**Films that contain oxygen with a given ionisation energy**

The ionisation energy of 14 films that contain oxygen is calculated one by one with PBEsol in VASP 6.6.1 until one comes to 7.274 eV within 0.100 eV. Known mean nearest-neighbour distance of the candidates, from earlier calculations:

\begin{tabular}{lrrr}
\hline
candidate & crystal structure & film & mean nearest-neighbour distance (Å) \\
\hline
Zr3W2O10(110) & – & 7 Å, W at the surface & 1.943 \\
GeSnO4(001) & I4\_1/a & 8.0 Å & 1.839 \\
HfGeO4(010) & Cmmm & 6.6 Å & 1.904 \\
SnSiO4(100) & I-4 & 8.0 Å & 1.684 \\
HfTiO4(100) & C2 & 9.7 Å & 1.883 \\
V2Zn2O7(110) & C2/m & 15.1 Å & 1.769 \\
PbSO3(010) & P2\_1/m & 8.0 Å & 1.734 \\
Mg2ZnSnO4(110) & I4mm & 8.7 Å & 2.003 \\
TiGe2O6(001) & C2 & 11.6 Å & 1.744 \\
In2Si2O7(110) & C2/m & 15.6 Å & 1.726 \\
Al2CO(11-20) & R3m & 6.5 Å & 1.863 \\
Hf2N2O(100) & C2/m & 17.7 Å & 2.085 \\
AlGa2InO6(100) & – & 12 Å, In at the surface & 1.866 \\
SrZrO3(100) & Pnma & 5.8 Å & 2.079 \\
\hline
\end{tabular}

Among films that contain oxygen, a larger mean nearest-neighbour distance has mostly gone with a lower ionisation energy in earlier results. The choice of the next candidate relies on this, within films that contain oxygen only.

First candidate: PbSO3(010), giving 6.040 eV.

The next candidate, SnSiO4(100), has a smaller mean nearest-neighbour distance of 1.684 Å and gives 8.426 eV.

Linear estimate: a mean nearest-neighbour distance of about 1.708 Å. The nearest remaining candidate, In2Si2O7(110) (1.726 Å), gives 7.312 eV.

With this result the crystal meets the target of 7.274 eV, after three runs in all.